Here I looked for the biaxial strain in the (0001) plane that gives AlGa2InO6 (R3) a band gap of 4.46 eV, allowing a deviation of 0.04 eV. All runs used HSE06@PBE in GPAW 26.7.0. For the crystal structures, a relaxation with another method, PBEsol, was done first. Since the calculations can only be done at -2.4, -1.2, 0, +1.2 and +2.4 %, the question really comes down to which of these settings gets closest.

Starting at 0 %, the value is 4.32 eV.

The value is too low, but a single run cannot show which way the setting should change. A second run at +1.2 % gives 4.12 eV.

From the last two runs, a linear estimate gives about −0.8 %. Taking the nearest available setting, −1.2 %, the result is 4.48 eV.

That is within the tolerance, so the search stops here.